# Screening of crystals that contain gallium for a chosen band gap

Calculations with PW91 (Quantum ESPRESSO) were run on one candidate after the other to find which of 9 crystals that contain gallium has a band gap of 0.285 eV, with a tolerance of 0.070 eV. Structural relaxation had been carried out separately with LDA, prior to the calculations reported here. Each candidate's mean atomic mass, known before the search, is shown below.

```
candidate,mean atomic mass (u)
AlGa3As3P (Pm),61.49
Sc3GaO6 (R3),30.06
AlGa6InAs6P2 (Cm),66.98
Y2Al3GaN6 (P3m1),34.38
GaIn3O6 (R3),51.02
TiNbGa2 (Pmmm),70.05
Sc2Al3GaN6 (P3m1),27.05
Ga3InAs3P (Pm),72.47
Al3GaIn2N6 (P3m1),38.70
```

For crystals that contain gallium, earlier results indicate that the band gap is mostly smaller where the mean atomic mass is higher. This relation was used to choose candidates.

The first candidate is AlGa3As3P, with a calculated band gap of 1.010 eV. The value lies above the target. The search therefore moves to Ga3InAs3P, whose mean atomic mass of 72.47 u is higher, and obtains 0.302 eV. This matches 0.285 eV within the tolerance, and the search ends with this crystal.